Calculations with SevenNet-0 in SevenNet are used to find the pressure at which the density of MoSiC2 (P-4m2) comes to 5.491 g/cm³, allowing a deviation of 0.010 g/cm³. Calculations can be performed only at the following settings: 0, 2.5, 5 and 7.5 GPa.

The search begins at 0 GPa, where the value obtained is 5.295 g/cm³.

The value obtained so far is too low. Since pressure raises the density, the next run is made at 2.5 GPa, which gives 5.364 g/cm³.

According to a straight line through the last two points, the target lies at about 7.1 GPa. Of the available settings, 7.5 GPa is nearest. It yields 5.491 g/cm³.

This value lies within the tolerance, so no further runs are needed.